Finding the thickness of a film with (110) faces at which AlSb (zinc blende) reaches a target ionisation energy

Here the thickness of a film with (110) faces is varied until the calculated ionisation energy of AlSb (zinc blende) lies within 0.005 eV of 5.185 eV. All runs use HSE06@PBE in GPAW. The geometries entering the workflow had already been relaxed using r2SCAN, not the method of the property calculations. Runs are possible only at the following settings: 6.6, 8.7, 10.9 and 13.1 Å.

At 13.1 Å, the starting point, the result is 5.148 eV. With the starting setting at the edge of what is available and its result below the target, the search can only proceed in one direction. It moves to 8.7 Å, where the calculation returns 5.187 eV. Since the result falls inside the tolerance, the search is complete after two runs.